## Screening vanadium-doped crystals that contain nitrogen for a given change in volume per atom

This brief looks among 12 vanadium-doped crystals that contain nitrogen for one with a change in volume per atom of 1.9 %, with a tolerance of 0.1 %. Runs use PBE in VASP, one candidate at a time. Earlier calculations give the distance to the site's neighbours of each candidate:

```
candidate  crystal structure                                                            defect  mean distance to neighbours (Å)
TiN                rock salt                                         V-doped, cell of 32 atoms                            2.118
Ti2CN                 P4/mmm                                         V-doped, cell of 32 atoms                            2.128
Ta3CN2                 P-6m2                                         V-doped, cell of 24 atoms                            2.198
HfWN2                  P-6m2                                         V-doped, cell of 36 atoms                            2.293
HfTiN2                  Cmmm                                         V-doped, cell of 24 atoms                            2.204
ZrN                   I4/mmm  V-doped, +3% biaxial strain in the (001) plane, cell of 32 atoms                            2.302
Ti5C2N3                 C2/m                                         V-doped, cell of 30 atoms                            2.129
Ge2SiN4                I-42d                                         V-doped, cell of 28 atoms                            1.869
Si3N4                   P31c                                         V-doped, cell of 28 atoms                            1.873
ZrHfTi2N4               Cmmm                                         V-doped, cell of 32 atoms                            2.151
TaNb3N4                P-6m2                                         V-doped, cell of 32 atoms                            2.193
Hf5Si3N             P6_3/mcm                                         V-doped, cell of 36 atoms                            2.653
```

Among vanadium-doped crystals that contain nitrogen, a larger distance to the site's neighbours has mostly gone with a smaller change in volume per atom in earlier results. This guides which candidate I try next.

The first candidate is V-doped TiN, and its change in volume per atom comes out as −0.6 %.

Below the target, so the next candidate should have a smaller distance to the site's neighbours. V-doped Ge2SiN4, at 1.869 Å, gives 2.2 %.

Drawing a straight line through the last two points, I expect the target at a distance to the site's neighbours of roughly 1.896 Å. I pick V-doped Si3N4 (1.873 Å) and get 1.9 %.

This crystal fits the requirement. Search complete.